## Target band gap in crystals of four elements: candidate search

The question is which of 14 crystals of four elements reaches a band gap of 1.7 eV within 0.2 eV. Calculations with mBJ in VASP address one candidate at a time. Geometry relaxation was done separately, with PBEsol.

Known mean atomic mass for all candidates:

```
candidate          mean atomic mass (u)
KYPb2O6 (I-42m)                   63.84
Hf2TiSiO8 (I-4m2)                 46.74
Mg2HfTiO6 (I4mm)                  37.10
Mg2ZnCdO4 (Cm)                    36.30
Cs4PdPtC4 (P-3m1)                 88.12
Al2SiSnO6 (R3)                    29.68
Al2GaBAs4 (P-42m)                 54.27
Al5GaSb4P2 (Cm)                   62.80
Sc2Sn2Te4Se (Cm)                 101.86
Li2H2SO5 (P2_1)                   12.80
LuScAl2O6 (Imm2)                  36.99
AlGaCu2O4 (P312)                  35.97
In2Sb2Te5Se (Cm)                 119.01
ScInSi2O7 (C2/c)                  29.81
```

Earlier results for crystals of four elements show that those with a higher mean atomic mass mostly have a smaller band gap. This guides the choice of candidates.

1. First candidate: Li2H2SO5. Its band gap is 9.3 eV.
2. Too high. Next is Sc2Sn2Te4Se, with the higher mean atomic mass of 101.86 u, giving 0.6 eV.
3. The last two results, joined by a straight line, place the target near a mean atomic mass of 90.60 u. Cs4PdPtC4, with 88.12 u, is closest of those left. Result: 1.7 eV.

This is the crystal that was sought. The search ends.